# Looking through films with (11-20) faces for the right surface energy

The task is to pick out, from 9 films with (11-20) faces, one with a surface energy of 1.6 J/m² within 0.1 J/m². The candidates are calculated singly with SevenNet-l3i5 in SevenNet. Here is the mean nearest-neighbour distance of every candidate, as found in earlier calculations.

```
candidate          crystal structure    film  mean nearest-neighbour distance (Å)
CoNiPt(11-20)                   P3m1   5.3 Å                                2.394
Hf2SN2(11-20)               P6_3/mmc   7.1 Å                                2.167
MgSnBi2(11-20)                   R3m   7.3 Å                                2.895
AlInCdO4(11-20)                  R3m   5.0 Å                                1.961
La2CCl(11-20)                   R-3m   3.8 Å                                2.522
Al5AsP4(11-20)                   R3m   5.9 Å                                2.359
Cs2PtI3Cl3(11-20)                R3m  16.1 Å                                2.755
Al3CoCu(11-20)                  P3m1   6.1 Å                                2.423
NbMoB4(11-20)                 P6/mmm   4.6 Å                                1.971
```

In earlier results for films with (11-20) faces, those with a larger mean nearest-neighbour distance have tended to show a lower surface energy, and we use that to choose the next candidate.

The search opens with CoNiPt(11-20). Its surface energy is 1.9 J/m². The result is above the target, so the next pick has a larger mean nearest-neighbour distance. That is La2CCl(11-20), with 2.522 Å, and it gives 0.3 J/m². Drawing a straight line through the two latest results, the target should sit at a mean nearest-neighbour distance of roughly 2.418 Å. Among those left, Al3CoCu(11-20) is nearest at 2.423 Å. Its result is 1.4 J/m². Here is where things stand: no remaining candidate has a mean nearest-neighbour distance between 2.394 Å and 2.423 Å, which is the window the results and the search rule point to. The nearest value we found was 1.4 J/m², for Al3CoCu(11-20). That closes the search.